Choosing the share of As replaced by P for a target lattice parameter b in GaIn5Sb3As3 (Pm)

Our goal here: a lattice parameter b of 4.3645 Å for GaIn5Sb3As3 (Pm), within 0.0040 Å, by choosing the right share of As replaced by P. All runs are done with PET-MAD-S 1.6 in UPET 0.3.1. You can pick from 0, 33.3, 66.7 and 100 %, and no other settings are possible for the runs.

At 100 %, our first calculation gives 4.3088 Å. The first run used the setting at one end of the range, and its result was too low. That leaves only the settings on one side, so the next run uses 66.7 %, which gives 4.3374 Å. A linear estimate from the last two runs points to about 35 %. We take 33.3 %, the closest available setting, and get 4.3666 Å. This value is close enough to the target, and we stop after three runs.

To keep track of what was done, the runs are summarised here in the order they were made.

```
share replaced (%)   b (Å)
100                 4.3088
66.7                4.3374
33.3                4.3666
```